**Matching a set heat capacity at 300 K among crystals that contain nitrogen**

The task is to find, among 10 crystals that contain nitrogen, one whose heat capacity at 300 K is 17.40 J/(K·mol of atoms) within 0.10 J/(K·mol of atoms). Calculations use PBEsol in Quantum ESPRESSO, one crystal at a time. Known mean nearest-neighbour distance of the candidates, from earlier calculations, is listed below.

```
candidate             mean nearest-neighbour distance (Å)
TiAlN2 (P-4m2)                                     1.9301
TiN (rock salt)                                    2.1022
ScInN2 (R3m)                                       2.1021
MgGeN2 (I-42d)                                     1.9260
LiMgN (half-Heusler)                               2.1497
AlBPN (R3m)                                        1.7652
Sr3SbN (Pm-3m)                                     2.7775
MgGeN2 (R-3m)                                      2.0796
Al2GaN3 (I4/mmm)                                   2.0266
AlB3N4 (Cm)                                        1.5974
```

Guide for crystals that contain nitrogen, from earlier results: a larger mean nearest-neighbour distance mostly comes with a higher heat capacity at 300 K.

The search starts with MgGeN2 (R-3m), which gives 18.51 J/(K·mol of atoms). The result exceeds the target, so the search moves to a smaller mean nearest-neighbour distance: TiAlN2 (1.9301 Å) yields 18.30 J/(K·mol of atoms). Too high. Next comes AlBPN, with a smaller mean nearest-neighbour distance of 1.7652 Å, giving 15.55 J/(K·mol of atoms). The last two results, on a straight line, call for a mean nearest-neighbour distance near 1.8761 Å. MgGeN2 (I-42d) comes closest with 1.9260 Å and gives 17.40 J/(K·mol of atoms). This crystal is the one looked for, found after four runs.